Among 15 crystals of four elements, the search looks for one with a volume per atom of 7.880 Å³ (within 0.400 Å³). Each candidate is calculated separately with SevenNet-l3i5+D3(BJ) in SevenNet 0.13.0.

The search uses the mean atomic mass of each candidate, already known and given in this table.

```
candidate            mean atomic mass (u)
ZrSi4GeN8 (R3m)                      27.7
GaInCdO4 (R3m)                       51.6
MgZnH4O4 (C2/m)                      15.8
MgSc2PbO6 (Imm2)                     41.7
ZrHf2TiO8 (I-42m)                    52.0
Sc2GaInO6 (R3)                       37.0
Ba7CaZr8O24 (Pm-3m)                  52.9
BaSrHf2O6 (Pmm2)                     67.8
Si3Ge2SnN8 (Pm)                      32.9
Si2GeSnO8 (Cmm2)                     31.3
Ca4Hf3SnO12 (P-1)                    50.3
YScTa2O8 (C2)                        52.0
ScTaGe2O8 (I-4)                      41.6
LaAgSeO (P3m1)                       85.4
TiPtSe2S2 (Pm)                       77.5
```

The choice of candidates is guided by earlier results for crystals of four elements. In these, a higher mean atomic mass has mostly come with a larger volume per atom. The first candidate is ZrSi4GeN8, and its volume per atom comes out as 9.485 Å³. Too high, so the next choice is MgZnH4O4, whose mean atomic mass is lower (15.8 u). The result is 8.035 Å³. With this result the search is complete. It took two runs in total.